**Finding the right pressure for a chosen lattice parameter a in Hg2BiCl (R3m)**

The goal is a lattice parameter a of 4.9097 Å for Hg2BiCl (R3m), give or take 0.0040 Å. The question is what pressure gets there. We use PBE calculations in VASP 6.6.1 to find out. Runs were possible at a fixed set of settings only. These were 0, 0.5, 1 and 1.5 GPa.

The search begins at 0 GPa, with a result of 4.9782 Å. The current value is too high. Here the physics helps, since pressure usually shortens the lattice parameters. The next setting is therefore 0.5 GPa. It gives 4.9523 Å. Draw a straight line through the last two points. It reaches the target near 1.32 GPa. At 1.5 GPa, the nearest option, the result is 4.9081 Å. The value is within the tolerance. No further runs are needed.